In this exercise, we search 8 crystals of space group R-3m for one with a mean nearest-neighbour distance of 2.5192 Å, to within 0.0300 Å. Each candidate is calculated separately with PBEsol in VASP.

The table below lists the mean atomic mass of each candidate, which is already known.

| candidate | mean atomic mass (u) |
|---|---|
| BeSnSe2 | 71.42 |
| LiGaTe2 | 82.97 |
| LiAg3H4F8 | 30.41 |
| Sr2SeS | 71.57 |
| Hg4P | 166.67 |
| NaAgBr2 | 72.67 |
| Si3Sn2 | 64.33 |
| Sc2GaInN4 | 41.31 |

We pick candidates with one trend in mind. In earlier results for crystals of space group R-3m, a higher mean atomic mass mostly came with a larger mean nearest-neighbour distance. For LiAg3H4F8, our first candidate, the calculation gives 1.4305 Å. We need a higher result, which points to a higher mean atomic mass. LiGaTe2, with 82.97 u, gives 2.8530 Å. Drawing a straight line through the last two points, we expect the target at a mean atomic mass of about 70.64 u. We pick BeSnSe2, whose mean atomic mass of 71.42 u is nearest, and get 2.6160 Å. Fitting a straight line through the last two results, the target lies near a mean atomic mass of 66.70 u. So we try Si3Sn2, with a mean atomic mass of 64.33 u, and obtain 2.5002 Å. That meets the target of 2.5192 Å within the tolerance, so this is the crystal we wanted.